One candidate at a time, PBEsol calculations in VASP give the electron affinity of 14 films that contain aluminium until one reaches 4.190 eV, within 0.100 eV. These calculations used structures already relaxed with PBE.

For each candidate, earlier calculations have already given the band gap:

| candidate | crystal structure | film | band gap (eV) |
|---|---|---|---|
| AlP(110) | zinc blende | 11.7 Å | 1.19 |
| LiAlO2(11-20) | R-3m | 8.5 Å | 3.53 |
| AlCuS2(110) | I-42d | 7.5 Å | 1.77 |
| AlAgSe2(110) | I-42d | 6.4 Å | 1.48 |
| AlBPN(11-20) | P3m1 | 7.9 Å | 1.67 |
| ScAl2N3(10-10) | P-3m1 | 9.1 Å | 1.39 |
| YAl6In2N9(11-20) | – | 10 Å, Y at the surface | 1.44 |
| AlGa2SbAs2(11-20) | P3m1 | 4.2 Å | 1.46 |
| Al2SbAs(11-20) | R3m | 8.5 Å | 0.87 |
| Al2In3P5(11-20) | R3m | 6.1 Å | 0.70 |
| Al2O3(0001) | R-3c | 4.4 Å | 3.39 |
| Al4SbAsP2(010) | Cm | 6.1 Å | 0.18 |
| Al2Ga3P5(11-20) | R3m | 3.9 Å | 1.98 |
| AlPO4(001) | P2_1 | 9.0 Å | 3.68 |

Among films that contain aluminium, those with a larger band gap mostly have a smaller electron affinity, according to earlier results. The choice follows that. Starting with YAl6In2N9(11-20) gives 2.627 eV. The last result is below the target, so the search moves to a smaller band gap. Al4SbAsP2(010), with 0.18 eV, gives 5.116 eV. A straight line through the last two results puts the target at a band gap of about 0.65 eV. Closest among those left is Al2In3P5(11-20) (0.70 eV), which gives 4.774 eV. Above target, so ScAl2N3(10-10) is chosen for its larger band gap of 1.39 eV. It yields 2.773 eV. Joining the last two results by a straight line points to a band gap of roughly 0.90 eV. Al2SbAs(11-20) lies nearest with 0.87 eV and yields 4.221 eV. That matches 4.190 eV within the tolerance, so this is the crystal.